## The ionisation energy of Sb2Se3 (single layer) as a function of share of Sb replaced by Bi

For Sb2Se3 (single layer), the share of Sb replaced by Bi is sought at which the ionisation energy equals 5.94 eV to within 0.04 eV. The calculations employ HSE06 and were run in VASP 6.6.1. The geometries were not relaxed in the present calculations. They had been relaxed earlier with PBEsol. The runs are restricted to 0, 16.7, 66.7 and 100 %, and no other settings are available.

The initial run was made at 16.7 % and produced 5.72 eV. As the value is too low and the direction of the dependence is not yet known, a second run followed at 100 %, with the result 6.37 eV. A linear estimate from the last two results places the target at about 45 %. The run was made at 66.7 %, the closest setting available, and yielded 5.96 eV. The tolerance is met, and the search is accordingly closed.